## Screening crystals of three elements by volume per atom

The question was which of 14 crystals of three elements has a volume per atom of 21.1 Å³, within 0.8 Å³. I calculated the volume per atom one candidate at a time with PBE in the unnamed plane-wave code. Here are the known values of the mean atomic mass for all the candidates.

```
candidate  structure  mean atomic mass (u)
HfSbH5          R-3m                 43.61
Zr3AlN4        P-43m                 44.59
LiTaO2         P-3m1                 54.97
SrSc3Zn         Cmmm                 57.57
NaAl2O3           Cm                 20.83
Si2B2C        P4/mmm                 17.96
KNbO2           Immm                 41.00
Ga2Ge3O       P4/mmm                 62.22
Mg3Zn2O5        Immm                 28.37
Bi3SbO3         P4mm                113.81
Nb2Si2O       P4/mmm                 51.60
CdHg3Se4       I-42m                128.76
Bi2TeO3       P4/mmm                 98.93
ZrHf2C3         Immm                 80.71
```

For crystals of three elements, previous results suggest that the mean atomic mass and the volume per atom mostly rise together. Candidates with a higher mean atomic mass should therefore have a larger volume per atom, and I chose on that basis.

The first candidate was Zr3AlN4, and its volume per atom came out as 14.2 Å³. Too low, so I picked ZrHf2C3, whose mean atomic mass of 80.71 u is higher. Its result was 12.7 Å³. Against the rule of thumb, ZrHf2C3 took the result further from the target, which shows that the mean atomic mass isn't all that matters. To bring the value up, I chose Bi3SbO3, with a higher mean atomic mass of 113.81 u, and it gave 21.1 Å³. This one fits, and the search ended after three runs.